Searching crystals that contain copper for a given density

The question is which of 10 crystals that contain copper has a density of 3.926 g/cm³, within 0.200 g/cm³. The density is calculated for one candidate at a time with r2SCAN in the unnamed plane-wave code.

The mean atomic mass is already known for every candidate, as listed below.

```
candidate,structure,mean atomic mass (u)
Mg4CuO5,I4/m,24
RbCuAgBr4,I-4m2,82
CuAg3I4,P-43m,112
NiCuSi4,R-3m,39
Cu6GeSn,Pmm2,72
MnCuO2,I4_122,38
CuSi4,Ccce,35
CuAg3,Cu3Au type,97
CuPb3Te2Se2,Pm,137
InCu2Ag,P-6m2,87
```

In crystals that contain copper, the mean atomic mass and density have tended to move together in earlier results: a higher mean atomic mass mostly means a higher density. That guides the search.

The first candidate, CuPb3Te2Se2, gives 7.400 g/cm³. Since the result is too high, I moved to a crystal with a lower mean atomic mass, namely RbCuAgBr4 (82 u), which gives 3.916 g/cm³. So this is the one, and the search ends after two runs.